**Matching a desired ionisation energy within sheets that contain bromine**

This search goes through 11 sheets that contain bromine to find an ionisation energy of 7.24 eV within 0.08 eV. The calculations use PBE+D3(BJ) in VASP 6.6.1, one candidate at a time.

The table below gives the mean nearest-neighbour distance of each candidate. All values come from earlier calculations.

```
candidate           form  mean nearest-neighbour distance (Å)
BiBr3           2 layers                                2.888
CdBr2       single layer                                2.803
TiIrBr6     single layer                                2.518
GaCuBr4         2 layers                                2.543
BiSbBr6         2 layers                                2.836
GaAgBr4         2 layers                                2.589
AuBr            3 layers                                2.488
MgBr2           3 layers                                2.671
CdGeBr6         2 layers                                2.551
InSb2Se4Br      2 layers                                2.691
HfBrN           3 layers                                2.371
```

Earlier results are available for sheets that contain bromine. They show that the ionisation energy mostly rises with the mean nearest-neighbour distance, so a larger mean nearest-neighbour distance points to a higher ionisation energy. This guides the selection.

The first calculation, for CdGeBr6, gives 6.91 eV. This result is too low, so the next candidate should have a larger mean nearest-neighbour distance. It is GaAgBr4, with a mean nearest-neighbour distance of 2.589 Å, and gives 6.01 eV. GaAgBr4 does not follow the rule of thumb, as its result moved away from the target. Other factors besides the mean nearest-neighbour distance play a role. Since the value is too low, CdBr2 is taken next for its larger mean nearest-neighbour distance of 2.803 Å. The result is 7.21 eV. This crystal meets the target within the tolerance. The search is complete.